The question here is which of 8 crystals that contain selenium reaches an effective electron mass of 0.209 mₑ, within 0.007 mₑ. Candidates are calculated one after the other with r2SCAN+D3(BJ), using GPAW 26.7.0. The calculations use structures that had first been relaxed with PBE+D3(BJ).

Listed below is the band gap for each candidate, known from calculations carried out earlier.

\begin{tabular}{lr}
\hline
candidate & band gap (eV) \\
\hline
BiSbTeSe2 (R3m) & 0.56 \\
Ga4In4Se5S3 (P3m1) & 0.98 \\
Sn2Se3S (P-3m1) & 0.81 \\
Sn3SeS5 (P3m1) & 1.08 \\
Bi2Se3 (R-3m) & 0.40 \\
AlGaIn4Se3S3 (Cm) & 1.70 \\
Ga2In4Se3S3 (Cm) & 1.48 \\
Ga7InSe8 (P3m1) & 1.08 \\
\hline
\end{tabular}

The choice of candidates is guided by earlier results for crystals that contain selenium. In these, a larger band gap has mostly come with a larger effective electron mass.

For the first candidate, Sn3SeS5, the calculation gives 0.377 mₑ.

To bring the result down, the search picks a crystal with a smaller band gap: Bi2Se3 (0.40 eV). It gives 0.130 mₑ.

A linear estimate from the last two results places the target near a band gap of 0.62 eV. The closest remaining candidate is BiSbTeSe2, at 0.56 eV. It gives 0.144 mₑ.

Too low, so the next choice is Sn2Se3S, whose band gap is larger (0.81 eV). The result is 0.302 mₑ.

The closest result in this search was 0.144 mₑ, for BiSbTeSe2. According to the results and the rule used to choose candidates, the wanted crystal would need a band gap between 0.56 eV and 0.81 eV. Among the candidates not yet tried, none lies in that range, so the search closes without a match.